The task was to find which of 12 crystals that contain bismuth had a transverse speed of sound of 2.73 km/s, within 0.07 km/s. The transverse speed of sound was calculated with MACE-MPA-0 in MACE for one candidate at a time. Before the search, the mean atomic mass of every candidate was already known. The values are listed here.

```
candidate   structure  mean atomic mass (u)
ZnBi2O6        Pmn2_1                  64.4
GaBi2SbTe6         Cm                 137.5
CuAuSnBi         P2/m                 147.1
Cu3BiS4         P-43m                  66.0
Ba2NbBiO6      P4/mmm                  67.3
CsLiBi2O6          R3                  65.4
Sr2VBiO6       P4/mmm                  53.1
LaBiTeO2         I4mm                 101.5
GaIn3BiAs3       Amm2                 106.0
YSc2BiO6        P-3m1                  48.4
LiSn2BiO6          R3                  54.9
FeMoBiP          P3m1                  97.9
```

We used a trend seen in earlier results for crystals that contain bismuth: a higher mean atomic mass mostly went with a lower transverse speed of sound.

The search began with Cu3BiS4. Its transverse speed of sound was calculated as 1.50 km/s. With the result too low, we chose YSc2BiO6, whose mean atomic mass of 48.4 u was lower. Its calculation gave 3.15 km/s. A linear estimate based on the last two results gave a mean atomic mass of about 52.9 u. Sr2VBiO6, with 53.1 u, came nearest of the candidates left and gave 3.19 km/s. With Sr2VBiO6, the result moved away from the target although the rule of thumb suggested otherwise, so the mean atomic mass was not the only factor at work. The search continued. Because the last result was too high, CsLiBi2O6, with a higher mean atomic mass of 65.4 u, was calculated next and gave 2.27 km/s. Drawing a straight line through the last two results gave a mean atomic mass of about 59.2 u for the target. We chose LiSn2BiO6, whose mean atomic mass of 54.9 u was nearest among those left, and obtained 2.75 km/s. This crystal met the requirement, and no further candidates were checked.